**Finding a crystal with a wanted effective hole mass among crystals of space group I-42m**

The question is which of 12 crystals of space group I-42m reaches an effective hole mass of 0.200 mₑ, with a tolerance of 0.020 mₑ. HSE06 calculations in the unnamed plane-wave code test one candidate at a time.

Earlier calculations give the band gap of each candidate, as listed below.

```
candidate,band gap (eV)
Al4GeSb2Se,1.38
Cu2HgSiS4,1.65
Ga4GeSb2Se,0.63
Zn2AlAuTe4,1.64
Zn2GaAgTe4,1.62
Al2CuAgTe4,1.48
ZnAl2SiAs4,1.96
ZnGa2SiAs4,1.61
Li2HgPbTe4,0.64
Ca2GaAgSe4,2.30
AlGaIn2S4,0.47
Cu2HgGeTe4,0.43
```

Within crystals of space group I-42m, band gap and effective hole mass mostly rise together in earlier results, with a larger band gap giving a larger effective hole mass. This guides which candidate comes next.

Calculated first, Zn2AlAuTe4 gives an effective hole mass of 0.272 mₑ.

Since the value is too high, ZnGa2SiAs4 follows, with its smaller band gap of 1.61 eV. The result is 0.203 mₑ.

This crystal meets the target within the tolerance, which ends the search.